Which of the crystals of space group P6/mmm reaches the wanted density of states near the Fermi level

Among 10 crystals of space group P6/mmm, one with a density of states near the Fermi level of 0.42 states/eV per atom (tolerance 0.02 states/eV per atom) is wanted. Candidates are calculated singly with PBEsol in PySCF. All calculations start from structures relaxed with r2SCAN.

The table below lists the known mean atomic mass for every candidate.

```
candidate,mean atomic mass (u)
AlB2,16.2
SiSb,74.9
PbSb,164.5
HfB2,66.7
WSi2,80.0
RhPb,155.1
GaSb,95.7
LuB2,65.5
BaPt5,185.5
SnSb,120.2
```

Previous results for crystals of space group P6/mmm show mean atomic mass and density of states near the Fermi level rising together in most cases, with a higher mean atomic mass usually paired with a higher density of states near the Fermi level. This guides the selection.

The first candidate is GaSb, with a density of states near the Fermi level of 0.47 states/eV per atom. Since the value is too high, we choose WSi2, whose mean atomic mass is lower at 80.0 u. The result is 0.42 states/eV per atom. This is the crystal the search was looking for.